This section finds the biaxial strain in the (100) plane that gives LaAgSb2 (P4/nmm) a density of 7.90 g/cm³, within 0.02 g/cm³. All runs used PET-OMAD-S as implemented in UPET. Only -2.4, -1.2, 0, +1.2 and +2.4 % are available as settings for the runs.

We started at 0 %. This gives 7.99 g/cm³. The current result is too high. Because stretching a crystal usually lowers its density, the search moved to +1.2 %, which gave 7.89 g/cm³.

The target was 7.90 g/cm³, and this result is within the tolerance. The search ended after two runs. From interpolation between the runs, we estimate that 7.90 g/cm³ is met exactly at about +1.08 %.